**Selection among crystals that contain indium by maximum zone-centre phonon frequency without LO shift**

Target: maximum zone-centre phonon frequency without LO shift = 120 cm⁻¹ ± 20 cm⁻¹. Candidates: 14 crystals that contain indium. Method: PET-MAD-S 1.6 in UPET 0.3.1, one candidate per run. Known mean atomic mass of the candidates:

| candidate | structure | mean atomic mass (u) |
|---|---|---|
| InPb2 | I4/mmm | 176.4 |
| InAuSb2 | R3m | 138.8 |
| InSb | rock salt | 118.3 |
| GaInTe2H2 | Pmm2 | 73.6 |
| Ga2InBi2P | I-4m2 | 117.2 |
| In2Ag9Au | Cmmm | 116.5 |
| CaInAs | P6_3/mmc | 76.6 |
| AlGa4InP6 | P3m1 | 50.5 |
| In2AsP | Pca2_1 | 83.9 |
| In2AsP | P2_1/m | 83.9 |
| Ga3In2As4N | R3m | 75.3 |
| Ga2InAsP2 | I-4m2 | 65.2 |
| In2CuSn | P2_1/m | 103.0 |
| In2Au2PdSb | P-4m2 | 142.0 |

Among crystals that contain indium, a higher mean atomic mass has in earlier results mostly gone with a lower maximum zone-centre phonon frequency without LO shift. The choice of candidates follows this rule.

The first run, on Ga2InBi2P, yields 292 cm⁻¹. Since the value lies above the target, In2Au2PdSb is chosen for its higher mean atomic mass of 142.0 u. It yields 159 cm⁻¹. The value is above the target, which calls for a higher mean atomic mass. InPb2, at 176.4 u, gives 72 cm⁻¹. Outcome after three runs: no match. Expected range of mean atomic mass, from the results and the search rule: 142.0 u to 176.4 u. Untried candidates in this range: none. Closest result: In2Au2PdSb, at 159 cm⁻¹.